The question: which of 15 crystals that contain germanium has a density of 4.3 g/cm³, within 0.3 g/cm³? The density is calculated with r2SCAN in VASP, for one candidate at a time.

The mean atomic mass of each candidate is known in advance. Here it is.

<table>
<tr><th>candidate</th><th>structure</th><th>mean atomic mass (u)</th></tr>
<tr><td>Zn2SiGeSb4</td><td>Pc</td><td>89.8</td></tr>
<tr><td>Si5Ge4Sn3</td><td>P31m</td><td>65.6</td></tr>
<tr><td>Mg2SiGeP4</td><td>I-4</td><td>34.2</td></tr>
<tr><td>MnCoRhGe</td><td>F-43m</td><td>72.4</td></tr>
<tr><td>TiTaSi2Ge2</td><td>C2</td><td>71.7</td></tr>
<tr><td>VWGe4</td><td>C2/m</td><td>87.6</td></tr>
<tr><td>SiGeSnS6</td><td>Cc</td><td>45.8</td></tr>
<tr><td>PtGeTeS</td><td>R3m</td><td>106.8</td></tr>
<tr><td>SrCd2Ge2</td><td>I4/mmm</td><td>91.5</td></tr>
<tr><td>Si7Ge</td><td>R3</td><td>33.7</td></tr>
<tr><td>TaW2Si4Ge2</td><td>Cm</td><td>89.6</td></tr>
<tr><td>SiGeSn2O8</td><td>P2_1</td><td>38.8</td></tr>
<tr><td>CsGeBrCl2</td><td>Cm</td><td>71.3</td></tr>
<tr><td>GeSnC14</td><td>P-4m2</td><td>22.5</td></tr>
<tr><td>Rh2SiGe</td><td>Pmc2_1</td><td>76.6</td></tr>
</table>

Earlier work on crystals that contain germanium helps here. In those crystals, the density mostly rises as the mean atomic mass rises. So we pick candidates accordingly. We begin with Zn2SiGeSb4. It gives 5.3 g/cm³. This is above the target. Next comes Rh2SiGe, whose mean atomic mass is lower: 76.6 u. It gives 8.9 g/cm³. Against the rule of thumb, Rh2SiGe takes us further from the target. The mean atomic mass is clearly not the only factor. We keep going. A lower mean atomic mass should bring the value down. So we try Si7Ge, at 33.7 u. The result is 3.0 g/cm³. A straight line through the last two results puts the target at a mean atomic mass of about 43.2 u. Of the candidates left, SiGeSnS6 comes nearest, at 45.8 u, and it gave 3.1 g/cm³. This is below the target. Next comes Si5Ge4Sn3, whose mean atomic mass is higher: 65.6 u. It gives 4.5 g/cm³. The search ends here. This crystal is the one.